Determination of the share of Pt replaced by Au that sets the longitudinal speed of sound of Pt (fcc)

Question: at which share of Pt replaced by Au does the longitudinal speed of sound of Pt (fcc) reach 3.688 km/s, within 0.020 km/s? Calculations with PET-OMAD-S in UPET are used to answer it. Only the settings 0, 37.5, 50 and 75 % are accessible to the calculations.

The search starts at 50 %, which gives 3.585 km/s. This is below the target. One run does not show which direction raises the value, so a second run is made at 75 %. It gives 3.355 km/s. A straight line through the two latest results gives about 39 %. The nearest setting that can be used is 37.5 %. It gives 3.696 km/s. With this result inside the tolerance of the target, the search is complete.